### A wanted volume per atom among crystals of space group P-3m1

Which of 11 crystals of space group P-3m1 has a volume per atom of 22.638 Å³, within 0.500 Å³? The volume per atom is calculated with PBE in GPAW 26.7.0, one candidate at a time.

Below, the candidates are listed with their known mean atomic masses.

| candidate | mean atomic mass (u) |
|---|---|
| Pb3TeS2 | 135.55 |
| SnPb2S3 | 104.88 |
| VCuS2 | 44.65 |
| Sr3HfTi2O9 | 45.41 |
| AlInCu2O4 | 41.61 |
| SrAl2Si2 | 39.55 |
| ScInF6 | 34.22 |
| ZnNiBi2 | 135.51 |
| TiCrS2 | 41.00 |
| Ag3Bi2 | 148.31 |
| Hf4Mo2BN | 116.33 |

Among crystals of space group P-3m1, a higher mean atomic mass has mostly gone with a larger volume per atom in earlier results. The search uses this to pick candidates. The search begins with Sr3HfTi2O9, whose volume per atom is 12.928 Å³. The result is too low. We move to a crystal with a higher mean atomic mass, Hf4Mo2BN (116.33 u), which gives 16.141 Å³. Too low, so a higher mean atomic mass is wanted next. Ag3Bi2, with 148.31 u, gives 24.943 Å³. From the last two results, a straight line meets the target at a mean atomic mass of roughly 139.94 u. Among those left, Pb3TeS2 is nearest with 135.55 u, and its result is 29.512 Å³. Contrary to the rule of thumb, Pb3TeS2 lands further from the target. The mean atomic mass is clearly not all that counts. We continue. Since the value lies above the target, we take ZnNiBi2, whose mean atomic mass is lower at 135.51 u. Its result is 22.277 Å³. Since this lies within the tolerance, the search ends with this crystal.